To find the biaxial strain in the (001) plane at which ScGeSbTe4 (I-4m2) has a volume per atom of 30.116 Å³ within 0.080 Å³, runs at several settings are calculated with PET-OMAD-S in UPET 0.3.1. Calculations are available only at -1.5, -0.75, 0, +0.75 and +1.5 %.

At 0 %, the first calculation gives 29.356 Å³. The value found up to this point is too low. Stretching a crystal usually gives it more volume, so the search moves to +1.5 %, where the result is 30.158 Å³.

The result is within the tolerance, and with that the search is complete after two runs. To hit exactly 30.116 Å³, interpolation between the runs suggests a setting of about +1.421 %.